The goal was to identify which of 10 crystals that contain silicon has an elastic constant C13 of 155.97 GPa to within 4.00 GPa. For this purpose, the elastic constant C13 was calculated with SevenNet-l3i5 in SevenNet, one candidate after another. For each candidate, the formation energy obtained in earlier calculations is given in the table below.

| candidate | formation energy (eV/atom) |
|---|---|
| ZrTaSiC (R3m) | −0.7074 |
| TiSiO4 (R-3m) | −2.9083 |
| NbMoSi3C5 (P3m1) | 0.0117 |
| SiPbC2 (R3m) | 0.8381 |
| CoIr2Si6 (P-3m1) | −0.4982 |
| SiSn (NiAs type) | 0.4276 |
| Zr3CuPd3Si2 (P-62m) | −0.8216 |
| Ir8Si7Ge (R3) | −0.5462 |
| ZrSi7C8 (P3m1) | −0.1596 |
| Si3Ge2Sn (P3m1) | 0.0921 |

Earlier results for crystals that contain silicon show that those with a higher formation energy mostly have a lower elastic constant C13, and this trend guided the choice among the candidates.

For the first candidate, NbMoSi3C5, we obtain an elastic constant C13 of 126.92 GPa.

The value falls short of the target, and we therefore selected Ir8Si7Ge, whose formation energy of −0.5462 eV/atom is lower. Its calculation gives 208.05 GPa.

A straight line through the last two results puts the target at a formation energy of about −0.1881 eV/atom. Of the candidates left, ZrSi7C8 comes nearest, with −0.1596 eV/atom. It gives 88.65 GPa.

A straight line through the last two results puts the target at a formation energy of about −0.3776 eV/atom. Of those left, CoIr2Si6 comes nearest (−0.4982 eV/atom), and it gives 153.17 GPa.

The crystal thus meets the target of 155.97 GPa within the tolerance and is the one the search was aimed at.